Runs in DFTB+ with non-SCC DFTB are used to find the biaxial strain in the (0001) plane at which the density of SiC2 (P3m1) comes to 3.311 g/cm³, to within 0.010 g/cm³. No setting other than -3.6, -2.4, -1.2 and 0 % can be run.

A first run is made at 0 %. It gives 3.151 g/cm³. The value so far is too low. Since stretching a crystal usually lowers its density, the next setting is -2.4 %, on the side this points to. It gives 3.281 g/cm³.

Still short of the target, so the search continues in the same direction to -3.6 %, giving 3.347 g/cm³. No setting meets the tolerance. The target of 3.311 g/cm³ lies between the results for -3.6 % and -2.4 %, which are neighbouring settings, but neither is close enough. The nearer is -2.4 %, at 3.281 g/cm³. A straight line between the two results reaches 3.311 g/cm³ at about -2.9 %.